Using PBE in Quantum ESPRESSO 7.5, we calculate the density of states near the Fermi level of 11 films that contain yttrium one by one until one reaches 0.472 states/eV per atom, within 0.040 states/eV per atom.

The table below lists the mean nearest-neighbour distance of each candidate, taken from earlier calculations.

| candidate | crystal structure | film | mean nearest-neighbour distance (Å) |
|---|---|---|---|
| YAlPd(10-10) | P-62m | 6.2 Å | 2.71 |
| YB12(001) | Fm-3m | 3.7 Å | 1.74 |
| Y2ClF(11-20) | R3m | 3.7 Å | 2.42 |
| YCu(110) | CsCl type | 14.7 Å | 2.89 |
| Y3AgAu(100) | – | 8 Å, Au at the surface | 2.98 |
| YNi(001) | Pnma | 11.0 Å | 2.63 |
| LaY(11-20) | R3m | 5.5 Å | 3.49 |
| YGa2(11-20) | – | 13 Å, Ga at the surface | 2.71 |
| YCo2B2(101) | I4/mmm | 13.3 Å | 2.14 |
| Li2Y3Ga4(11-20) | – | 13 Å, Li at the surface | 2.70 |
| YZr3(10-11) | – | 10 Å, Y at the surface | 3.13 |

Within films that contain yttrium, the density of states near the Fermi level has mostly been higher where the mean nearest-neighbour distance is larger, according to earlier results. This rule, limited to films that contain yttrium, steers the choice of candidates. The first candidate is LaY(11-20), with a density of states near the Fermi level of 2.135 states/eV per atom. Since the result lies above the target, we turn to a crystal with a smaller mean nearest-neighbour distance. This is YCo2B2(101), at 2.14 Å, and it gives 0.469 states/eV per atom. With this result the search is complete, and this is the crystal that was looked for.